This memo covers a search through 10 crystals that contain zinc for a volume per atom of 12.9 Å³, with a tolerance of 0.6 Å³. I run r2SCAN calculations in VASP 6.6.1 on one candidate at a time.

Known values of the mean atomic mass for all candidates:

\begin{tabular}{lrr}
\hline
candidate & structure & mean atomic mass (u) \\
\hline
ZnCd3SeS3 & Pm & 72.22 \\
Zn3Pb3Te5S & P3m1 & 123.98 \\
MgZn4CdO6 & Cm & 41.19 \\
Zn5Te3Se2 & C2/m & 86.76 \\
ZnCuSe2 & R3m & 71.72 \\
Zn3BiAs2P & P-6m2 & 83.71 \\
ZnCd5S6 & Cm & 68.32 \\
ZnIn2S4 & spinel & 60.47 \\
NaZn3Al & P6/mmm & 49.22 \\
ZnCd3HgTe4Se & C222 & 119.26 \\
\hline
\end{tabular}

Earlier results for crystals that contain zinc show that those with a higher mean atomic mass mostly have a larger volume per atom. I used this to guide the choice. The first candidate is ZnIn2S4, with a volume per atom of 21.5 Å³. Above the target, so next comes MgZn4CdO6, whose mean atomic mass is lower at 41.19 u. It gives 12.5 Å³. This is the crystal I was looking for, so the search ends here.